Searching among crystals of space group C222 for a chosen density

The task is to pick, from 11 crystals of space group C222, a crystal with a density of 6.669 g/cm³ within 0.200 g/cm³. We calculate the density with PBEsol in SIESTA, one candidate at a time.

Below we list the mean atomic mass of all candidates, which is already known.

\begin{tabular}{lr}
\hline
candidate & mean atomic mass (u) \\
\hline
HfTi3O8 & 37.51 \\
In8CdPt & 122.60 \\
Hf3TiO8 & 59.28 \\
AuPtSn8 & 134.17 \\
In2SbP & 95.59 \\
Ga6P5N & 48.93 \\
In8CdNi & 108.97 \\
CuAgSn8 & 112.11 \\
Si2SnO6 & 30.10 \\
In8CdPd & 113.74 \\
Mg3Cu2Ag3 & 65.45 \\
\hline
\end{tabular}

Since earlier results for crystals of space group C222 show that a higher mean atomic mass mostly goes with a higher density, this trend serves as a guide in the search. We begin with HfTi3O8, which gives 5.190 g/cm³. This is too low, so we turn to a crystal with a higher mean atomic mass: Mg3Cu2Ag3, with 65.45 u. It gives 6.798 g/cm³. This crystal is the one we were looking for, found after two runs.